Looking for the biaxial strain in the (010) plane that gives Sr2ZrO4 (Pbam) a band gap of 3.64 eV (within 0.01 eV). Using PBE in Quantum ESPRESSO. Settings are limited to -1, -0.5, 0, +0.5 and +1 %. Other values cannot be run.

Initial setting 0 %. Got 3.56 eV. Value too low so far. Direction unknown, so tried −1 %. Got 3.64 eV. The result is within the tolerance. The search is finished after two runs.